Here the question is which of 11 crystals that contain arsenic reaches a band gap of 2.40 eV within 0.08 eV, answered by calculating one candidate at a time with TASK in GPAW. The geometries used here come from an earlier relaxation with PBEsol.

Below, the candidates are listed together with their mean atomic mass, which is known beforehand.

| candidate | mean atomic mass (u) |
|---|---|
| AlGa5As6 (P3m1) | 68.76 |
| AlIn2As3 (Cc) | 80.23 |
| Cd2Ge2BiAs2P (C2) | 94.98 |
| SrCdAsCl (Pmm2) | 77.60 |
| MgHfAs2 (I-42d) | 88.16 |
| Al2GaAs3 (I-4m2) | 58.08 |
| AlIn2As3 (P3m1) | 80.23 |
| Mg3AsH3 (Pm-3m) | 21.55 |
| Ba4As2O (I4/mmm) | 102.17 |
| CaMg2As2 (P-3m1) | 47.71 |
| KZnAs (P6_3/mmc) | 59.80 |

The choice of candidates was guided by earlier results for crystals that contain arsenic, in which those with a higher mean atomic mass mostly show a smaller band gap. For Ba4As2O, the first candidate, the result is 1.73 eV. Below target. Next is MgHfAs2, chosen for its lower mean atomic mass (88.16 u), with the result 2.01 eV. A straight line through the last two results puts the target at a mean atomic mass of about 68.65 u. Of the remaining candidates, AlGa5As6 comes nearest (68.76 u) and gives 1.67 eV. The result for AlGa5As6 moved away from the target, contrary to the rule of thumb, so the mean atomic mass is evidently not all that counts. Since the value is below the target, the next choice is Al2GaAs3, whose mean atomic mass is lower at 58.08 u. The result is 2.37 eV. This matches 2.40 eV within the tolerance, and the search ends with this crystal.